Search over biaxial strain in the (001) plane for Pb4TeSe2S (Pmm2). Target band gap: 0.25 eV ± 0.01 eV. Method rev-vdW-DF2, program VASP. The available settings are -4.5, -3, -1.5 and 0 %, and no others can be run.

First run at 0 % gives 0.15 eV. Too low on the first run, which already used an extreme setting. The search can only continue on the opposite side. -3 % gives 0.28 eV.

The target lies between the results at -3 % and 0 %. Next run at -1.5 %: 0.26 eV. Done: 0.26 eV at -1.5 %. Three runs in all. Interpolated setting for exactly 0.25 eV: about -1.36 %.